# Among films with (11-20) faces, one with the right minimum direct gap

Which of 11 films with (11-20) faces has a minimum direct gap of 2.257 eV, within 0.200 eV? To find out, the minimum direct gap is calculated with HSE06 in the unnamed code, one candidate at a time. Each candidate's mean nearest-neighbour distance has been calculated before. The values are as follows.

| candidate | crystal structure | film | mean nearest-neighbour distance (Å) |
|---|---|---|---|
| ZnSiO3(11-20) | R-3 | 7.1 Å | 1.75 |
| ScInSe2(11-20) | R3m | 9.6 Å | 2.67 |
| MgTiO3(11-20) | R3c | 5.1 Å | 1.84 |
| ZrGe2O6(11-20) | P-31m | 9.8 Å | 1.86 |
| CaCu2S2(11-20) | P-3m1 | 7.7 Å | 2.40 |
| Y2ZnNiO6(11-20) | R-3 | 10.9 Å | 1.93 |
| MgZn2P2(11-20) | P-3m1 | 9.8 Å | 2.45 |
| Mg3N2(11-20) | R-3c | 10.8 Å | 2.05 |
| SrTa2O6(11-20) | P-31m | 10.6 Å | 1.97 |
| Pb5Te3Se2(11-20) | R-3m | 4.5 Å | 2.93 |
| BaMg2As2(11-20) | P-3m1 | 8.9 Å | 2.75 |

Among films with (11-20) faces, a larger mean nearest-neighbour distance has mostly gone with a smaller minimum direct gap in earlier results, and the search uses this to pick candidates.

We begin with SrTa2O6(11-20). Its minimum direct gap comes out as 5.897 eV. That is too high, so the next candidate should have a larger mean nearest-neighbour distance: BaMg2As2(11-20), at 2.75 Å. It gives 1.902 eV. If the last two results are joined by a straight line, the target falls at a mean nearest-neighbour distance of roughly 2.68 Å. Of the remaining crystals, ScInSe2(11-20) (2.67 Å) is nearest, and it yields 1.419 eV. The result for ScInSe2(11-20) moved away from the target, against the rule of thumb, so mean nearest-neighbour distance is not all that counts. The search continues. Since the result is too low, the search turns to MgZn2P2(11-20), whose mean nearest-neighbour distance is smaller at 2.45 Å. Its result is 1.404 eV. The value for MgZn2P2(11-20) moves the wrong way, showing that more than mean nearest-neighbour distance matters. The search carries on. Since the result is too low, the search turns to CaCu2S2(11-20), whose mean nearest-neighbour distance is smaller at 2.40 Å. Its result is 2.240 eV. This is the crystal the search was looking for, found after five runs.